## Matching a target strain normal to the plane in ZnO (rock salt) by varying the biaxial strain in the (001) plane

This search looks for the biaxial strain in the (001) plane that brings the strain normal to the plane of ZnO (rock salt) to -0.53 %, with a tolerance of 0.10 %, using LDA calculations run in the unnamed plane-wave code. The calculations are restricted to the following settings: -1, -0.5, +0.5 and +1 %.

At -1 %, the starting point, the result is 1.23 %.

Because a crystal that is stretched in a plane usually gets thinner across it, a result that is too high tells us which side of the range to try next. We therefore choose +0.5 % and obtain -0.59 %.

The search is therefore complete after two runs.